### Search for the biaxial strain in the (100) plane that yields a specified minimum direct gap in BaPI (Cc)

Calculations with HSE06@PBE, performed in GPAW, are used to find the biaxial strain in the (100) plane that brings the minimum direct gap of BaPI (Cc) to 0.952 eV within 0.006 eV. All calculations were performed on structures previously relaxed with PBEsol. Runs can be carried out at -2.4, -1.2, 0, +1.2 and +2.4 % and at no other settings.

The first calculation, at +1.2 %, gives 0.938 eV. This value is too low. Since a single run does not show in which direction the setting must be changed, a second calculation is performed at -1.2 %, which gives 0.812 eV. As the previous change increased the deviation from the target, the next run is carried out at +2.4 % on the opposite side and gives 0.970 eV. The search was ended without a match. Although 0.952 eV lies between the results of +1.2 % and +2.4 %, adjacent in the set of available settings, both deviate by more than the tolerance. The nearest value, 0.938 eV, was obtained with +1.2 %, and interpolation places the target at about +1.7 %.